The objective is a density of 7.790 g/cm³ for MnRuP2 (P2_1/m), to within 0.020 g/cm³, by adjusting the biaxial strain in the (100) plane. Each run is a PBEsol calculation in VASP 6.6.1. Calculations are available only at the following settings: -4.5, -3, -1.5 and 0 %.

An initial run is made at 0 % and gives 7.519 g/cm³.

The value so far is too low. Since stretching a crystal usually lowers its density, the next run uses -1.5 %, which gives 7.661 g/cm³.

From a straight line through the previous two points, the target should be reached at roughly -2.9 %. The next run, at -3 %, gives 7.801 g/cm³.

This satisfies the tolerance, and the search is concluded.